We sought, among 12 films with (110) faces that contain nitrogen, one with a band gap of 2.21 eV, within 0.09 eV. The band gap was calculated for one candidate at a time, using PBEsol in VASP.

As a starting point, the following table gives the mean nearest-neighbour distance of each candidate from earlier calculations.

```
candidate       crystal structure                    film  mean nearest-neighbour distance (Å)
GaN(110)              zinc blende                  11.1 Å                                1.911
MgTaN2(110)                P4/mmm                   4.4 Å                                2.095
AlN(110)                rock salt                  21.5 Å                                1.991
BN(110)               zinc blende                   5.1 Å                                1.483
SrLi4N2(110)             I4_1/amd                   4.0 Å                                1.989
CaMgTa2N4(110)                  –  9 Å, Ca at the surface                                2.115
HfTi2N2O(110)                I4mm                   8.7 Å                                2.086
ZrTiCN(110)                P4/mmm                  11.2 Å                                2.150
InN(110)              zinc blende                  14.1 Å                                2.130
HfTi2N3(110)               I4/mmm                   4.3 Å                                2.076
Sc4AlN5(110)               I4/mmm                   6.6 Å                                2.109
YSc4N5(110)                  C2/m                   9.1 Å                                2.091
```

The choice of the next candidate was based on earlier results for films with (110) faces that contain nitrogen, in which a larger mean nearest-neighbour distance mostly accompanies a smaller band gap.

With AlN(110) as the first candidate, the band gap is 1.23 eV.

Next, GaN(110) was chosen for its smaller mean nearest-neighbour distance of 1.911 Å, since the previous value was too low. It yields 1.56 eV.

The result falls short of the target. Moving to a smaller mean nearest-neighbour distance, we calculated BN(110) (1.483 Å) and obtained 2.47 eV.

With the results in hand and the search rule applied, the wanted crystal is expected to have a mean nearest-neighbour distance between 1.483 Å and 1.911 Å. Among the candidates not yet tried, none lies in that range, and the search therefore ends here. The closest value was found for BN(110), namely 2.47 eV.